Strain normal to the plane of GaInCu2Se4 (I-4) as a function of biaxial strain in the (001) plane

A target strain normal to the plane of 3.8 %, with a tolerance of 0.4 %, is set for GaInCu2Se4 (I-4). The required biaxial strain in the (001) plane is located by calculations with PBE in GPAW 26.7.0. Runs are possible only at the following settings: -3, -1.5, +1.5 and +3 %.

The first run, at +1.5 %, gives −1.8 %.

The value obtained so far is too low. Since a crystal that is stretched in a plane usually gets thinner across it, −1.5 % was run next, and 1.8 % was obtained.

A straight line through the last two runs reaches the target at about −3.2 %. The nearest available setting, −3 %, gives 3.6 %.

The target of 3.8 % is thereby met within the tolerance. No further runs are needed.